### Search over share of Zn replaced by Mg for a chosen lattice parameter c of Zn3CdSeS3 (R3m)

The question is which share of Zn replaced by Mg brings the lattice parameter c of Zn3CdSeS3 (R3m) to 9.954 Å, within 0.020 Å. Each run uses PBEsol in VASP. Available settings for runs: 0, 33.3, 66.7 and 100 %, and none in between.

Run one: 66.7 %, with 9.838 Å.
One run cannot tell which way raises the value. A run at 100 % gives 9.967 Å.
This is within tolerance of the target, 9.954 Å, and the search ends after two runs.